Dependence of the volume per atom of ErZn (CsCl type) on strain along [110] under uniaxial stress

For ErZn (CsCl type), the aim is a volume per atom of 21.604 Å³ within 0.020 Å³, reached by varying the strain along [110] under uniaxial stress. The runs use PBEsol in VASP. Calculations are available only at the settings -2, -1, 0, +1 and +2 %.

The first run, at 0 %, gives 21.553 Å³. The value obtained so far is too low. Since stretching a crystal usually gives it more volume, the next run uses +1 %, which gives 21.675 Å³. The search concludes without success. The target of 21.604 Å³ lies between the values for the adjacent settings 0 % and +1 %, and both miss it by more than the tolerance. The closer value, 21.553 Å³, belongs to 0 %. A linear estimate puts the required setting at about +0.4 %.